# Finding a crystal with a set band gap among crystals that contain caesium

We searched 12 crystals that contain caesium for one with a band gap of 5.317 eV (within 0.200 eV). Candidates were calculated one after another with RPBE in GPAW. The crystal structures had been relaxed with PBE before these calculations. The candidates and their already known mean atomic masses were as follows.

```
candidate             mean atomic mass (u)
Cs2Sn2Br3Cl3 (P-4m2)                 84.93
CsYCdSe3 (Cmcm)                      95.19
Cs3KAg2Sb2 (Pm)                     112.14
Cs3KAg2As2 (Pm)                     100.43
Cs3BiSbCl9 (P3m1)                    74.89
CsHf2AlS5O (Amm2)                    69.32
CsKF2 (P4/mmm)                       52.50
CsRbPdBiAs (Amm2)                   121.74
Cs2RbBiF6 (Fm-3m)                    67.43
Cs4InAgH8 (Cmmm)                     54.46
Cs3KAg2Bi2 (Pm)                     133.94
CsHg4As3 (P4/mmm)                   145.00
```

Earlier results had shown that, for crystals that contain caesium, the mean atomic mass and band gap mostly move in opposite directions, a higher mean atomic mass going with a smaller band gap. This informed the choice. First calculated was Cs2RbBiF6, with a band gap of 4.907 eV. Too low. The next candidate, Cs4InAgH8, had a lower mean atomic mass of 54.46 u and came out at 0.000 eV. Against the rule of thumb, Cs4InAgH8 took the result further from the target. The mean atomic mass alone did not decide it, and we continued. Since the result was too low, we chose CsKF2, with a lower mean atomic mass (52.50 u). Its result was 5.305 eV. This crystal met 5.317 eV, which ended the search after three runs.